The question was which of 11 crystals that contain niobium has a formation energy of -2.928 eV/atom, to within 0.100 eV/atom. I calculated the formation energy for one candidate at a time with MACE-MPA-0 in MACE. Here are the mean nearest-neighbour distances of the candidates, as known from previous calculations:

| candidate | mean nearest-neighbour distance (Å) |
|---|---|
| Lu2NbAlO7 (Cm) | 1.8953 |
| TiNbCo9W (P4mm) | 2.5382 |
| NbVC (P3m1) | 2.0943 |
| TaNbAl2O8 (I-4m2) | 1.7985 |
| NbVBC (R3m) | 2.1521 |
| NbCrW3N5 (P3m1) | 2.1306 |
| Nb2SiC (Pmmn) | 2.2528 |
| HfTa2NbC4 (R3m) | 2.2464 |
| NbWSi3Ge (Cm) | 2.6463 |
| ZrHf2Nb2N5 (Imm2) | 2.2163 |
| SrCaNb2O6 (P4/mmm) | 2.1903 |

I chose candidates with one trend in mind: in earlier results for crystals that contain niobium, those with a larger mean nearest-neighbour distance tend to have a higher formation energy.

I started with Nb2SiC, which came out at -0.393 eV/atom. Being above the target, this pointed towards a smaller mean nearest-neighbour distance, so I took TaNbAl2O8 next, with a mean nearest-neighbour distance of 1.7985 Å, and got -2.908 eV/atom. So this is the crystal in question, and the search ended after two runs.